The aim is to find the volume per atom at which the pressure of ZrB (rock salt) reaches -3.4 GPa, within 0.3 GPa. This is determined from PBE+D3(BJ) calculations in the unnamed plane-wave code. No runs can be made at settings other than 14.359, 14.374, 14.646 and 14.82 Å³.

The first run, at 14.374 Å³, gives -0.2 GPa.
The last result is too high. Given that a smaller volume means a higher pressure, the search moves to 14.82 Å³. This setting yields -5.1 GPa.
From a straight line through the two latest points, the target lies at about 14.665 Å³. At 14.646 Å³, the nearest setting, the result is -3.2 GPa.
The result lies close enough to the target of -3.4 GPa, so no further run is needed.

Runs described in this section are collected below in the order they were carried out.

```
volume per atom (Å³)  pressure (GPa)
14.374                          -0.2
14.82                           -5.1
14.646                          -3.2
```